Which of 13 crystals of space group C2/m has a minimum direct gap of 4.3 eV, to within 0.1 eV? To answer this, candidates are calculated one after another with LDA in CP2K. The calculations were performed on structures that had been relaxed with PBEsol beforehand.

As a basis for the selection, the table lists the previously known mean atomic mass of each candidate.

| candidate | mean atomic mass (u) |
|---|---|
| Al2Ga2SiO8 | 27 |
| Sc3In2N5 | 43 |
| Ga2AsP | 61 |
| Sc2GaN3 | 34 |
| Pb5Te2Se3 | 153 |
| Sc2InN3 | 41 |
| Sc2Si2O7 | 23 |
| ScAlO3 | 24 |
| AlGaO3 | 29 |
| NaN3 | 16 |
| Y5InN6 | 54 |
| KSc2AgO4 | 38 |
| Sc2AlN3 | 26 |

The choice of candidates is guided by earlier results for crystals of space group C2/m, in which a higher mean atomic mass mostly accompanies a smaller minimum direct gap. For AlGaO3, the first candidate, the minimum direct gap comes out as 3.4 eV. Since the result is too low, the search moves to a lower mean atomic mass. The candidate NaN3, whose mean atomic mass is 16 u, gives 4.3 eV. This result matches the target within the tolerance, so the crystal is the one being looked for. The search required two runs.